**Controlling the mean nearest-neighbour distance of Co3Pd (R-3m) by biaxial strain in the (0001) plane**

At what biaxial strain in the (0001) plane does the mean nearest-neighbour distance of Co3Pd (R-3m) reach 2.494 Å within 0.001 Å? Runs with PBE in Quantum ESPRESSO 7.5 settle this. Calculations are available only at -2.25, -1.5, -0.75 and 0 %, so the answer must be chosen from these settings.

The search begins at -0.75 % with a value of 2.498 Å.

Because stretching a crystal usually moves its atoms apart, a value that is too high calls for a move to -2.25 %. That setting gives 2.490 Å.

A straight line through the two latest results gives about -1.50 % for the target. The nearest available setting, -1.5 %, yields 2.494 Å.

With 2.494 Å at -1.5 %, the target of 2.494 Å is met after three runs.